# Looking through crystals of two elements for a wanted maximum zone-centre phonon frequency without LO shift

Which of 15 crystals of two elements has a maximum zone-centre phonon frequency without LO shift of 245 cm⁻¹, within 20 cm⁻¹? The maximum zone-centre phonon frequency without LO shift is calculated with HSE06 in the unnamed plane-wave code, one candidate at a time.

Candidates with their known mean atomic mass:

```
candidate,structure,mean atomic mass (u)
In2Au,antifluorite,142
TiSe2,rutile,69
SiC,P6_3mc,20
TiCu2,P6/mmm,58
Ga3Cu2,P-3m1,67
Cu3As,ReO3 type,66
Al3Co,P6_3/mmc,35
TiCu,P4/nmm,56
NbN,WC type,53
Al3Pt5,Cmmm,132
Nb4W5,P-3m1,143
Ta2S5,Cmmm,75
GeTe,R3m,100
RuSe2,rutile,86
WAs2,C2/m,111
```

Within crystals of two elements, earlier results suggest that a higher mean atomic mass mostly means a lower maximum zone-centre phonon frequency without LO shift. Candidates picked with that in mind.

Run 1: SiC, with a maximum zone-centre phonon frequency without LO shift of 970 cm⁻¹. Too high, so next a crystal with a higher mean atomic mass: Nb4W5 (mean atomic mass 143 u), which gives 249 cm⁻¹. This crystal meets the target of 245 cm⁻¹. Search ended after two runs.